This exercise finds the biaxial strain in the (0001) plane giving Si3N4 (P31c) a density of 3.23 g/cm³, within 0.01 g/cm³. All runs are PBEsol calculations in the unnamed plane-wave code. The calculations can be set up for the following settings and no others: -2.4, -1.6, -0.8 and 0 %.

Starting at -0.8 % gives 3.20 g/cm³. So far the result is too low. We know that stretching a crystal usually lowers its density. This points to -1.6 % as the next setting, which gives 3.23 g/cm³. The value is close enough to the target, so the search ends after two runs.